The aim is to find which of 10 crystals that contain gallium has an estimated Vickers hardness of 5.2 GPa, within 0.3 GPa, calculating one candidate at a time with PET-OMat-S in UPET. From earlier calculations, volume per atom is already known for each candidate:

| candidate | volume per atom (Å³) |
|---|---|
| Ga2InAs3 (P3m1) | 25.778 |
| Al2Ga4As3P3 (P1) | 22.243 |
| GaBPN (P3m1) | 12.047 |
| Al4Ga2Sb3As3 (Pm) | 26.826 |
| Al2GaAs2P (Cm) | 22.648 |
| Ga8SbAs2P5 (R3m) | 22.630 |
| Al5GaAs5P (Pmm2) | 23.105 |
| Ga2InSbAs2 (Imm2) | 27.675 |
| AlGa2In3N6 (Cm) | 13.566 |
| Ga4In2As3P3 (P1) | 24.072 |

For crystals that contain gallium, earlier results indicate that estimated Vickers hardness mostly falls where volume per atom is larger. The search uses this to pick candidates.

For the first candidate, Ga8SbAs2P5, the estimated Vickers hardness comes out at 6.1 GPa. Too high. Next is Ga4In2As3P3, whose volume per atom of 24.072 Å³ is larger, with a result of 5.4 GPa. The search is complete after two runs, since this crystal meets the target.